So here's the problem: for MgSiO3 (Cm), what biaxial strain in the (100) plane gives an in-plane stress of 1.169 GPa, to within 0.200 GPa? We'll work it out with PBEsol calculations in VASP 6.6.1. The set of possible runs is limited to -1.5, -0.75, +0.75 and +1.5 %.

At -1.5 %, the first calculation comes out at -2.186 GPa.

The current value is too low. It is known that more stretching needs more tensile stress. Following that, the next setting is -0.75 %, with a result of -0.960 GPa.

A straight line through the last two results hits the target at roughly +0.55 %. The nearest setting to that is +0.75 %, which gives 1.292 GPa.

Since this is within the tolerance of the target value, there is no need for another run.